The shear modulus of crystals of space group I4/mmm that contain oxygen and the search for a target value

The question was which of 10 crystals of space group I4/mmm that contain oxygen would reach a shear modulus of 70.27 GPa, to within 3.00 GPa. To answer it, the shear modulus was calculated for one candidate after another with MACE-MPA-0, using MACE.

From earlier calculations, the formation energy of every candidate was already known. These values are listed below.

```
candidate      formation energy (eV/atom)
K5NaAu2O2                          -0.820
Rb2K2Br2O                          -1.574
Cs5RbBr2O2                         -1.362
Sr4Ti2NbSnO12                      -2.975
Ba4ZrHfPb2O12                      -2.638
Na5Au3O4                           -0.971
Sr2TiO4                            -3.191
Ba4ZnCu2HgO8                       -1.813
Ba4TiNbSn2O12                      -2.726
Ba2SrCaTi4O12                      -3.234
```

For crystals of space group I4/mmm that contain oxygen, earlier results had shown that a higher formation energy mostly went with a lower shear modulus. The next candidate was chosen with this in mind.

The first calculation was for K5NaAu2O2, and the result was 11.99 GPa.

Since the result was below the target, I moved to a lower formation energy and took Ba4ZrHfPb2O12 (-2.638 eV/atom). This gave 67.95 GPa.

The result was within the tolerance, so this crystal was the one looked for.